## Finding the biaxial strain in the (001) plane at which Ga3Sb2As (I-4m2) reaches a given volume per atom

The task is to determine at which biaxial strain in the (001) plane the volume per atom of Ga3Sb2As (I-4m2) comes to 26.70 Å³ within 0.08 Å³. Each run is a PBEsol calculation in VASP. We are restricted to the settings -3, -1.5, 0, +1.5 and +3 %, and no other runs can be performed.

Starting at 0 %, we find 26.55 Å³. So far the value is too low. Since stretching a crystal usually gives it more volume, the next setting should lie on the side that corrects this, and we therefore try +1.5 %, which gives 26.96 Å³. The target of 26.70 Å³ falls between the results for 0 % and +1.5 %, two neighbouring settings, and neither of these results lies within the tolerance. The nearer is 0 %, at 26.55 Å³. If the result changed linearly between the two settings, the target would be reached at about +0.5 %.